## Tuning the volume per atom of GaSe (P6_3/mmc) through the strain along [1-100] under uniaxial stress

At what strain along [1-100] under uniaxial stress does the volume per atom of GaSe (P6_3/mmc) reach 24.716 Å³, within 0.020 Å³? Calculations with PET-OMat-S+D3(BJ) in UPET 0.3.1 answer the question. The calculations could be run only at -1.5, -0.75, 0, +0.75 and +1.5 %.

We start at 0 %. The result is 24.550 Å³. The value stands too low at this point. Because stretching a crystal usually gives it more volume, the right move is clear. The search goes to +1.5 %. There it finds 24.753 Å³.

The runs at 0 % and +1.5 % bracket the target. A run at +0.75 %, in between, gives 24.654 Å³. The search ends without a match. Settings +0.75 % and +1.5 % are neighbours, and the target of 24.716 Å³ lies between their results. Neither result is within the tolerance, though. The closer of the two is +1.5 %, at 24.753 Å³. A straight line between them would reach the target at about +1.22 %.

All of the calculations described so far appear below. They are listed in the order they were run.

| strain (%) | volume per atom (Å³) |
|---|---|
| 0 | 24.550 |
| 1.5 | 24.753 |
| 0.75 | 24.654 |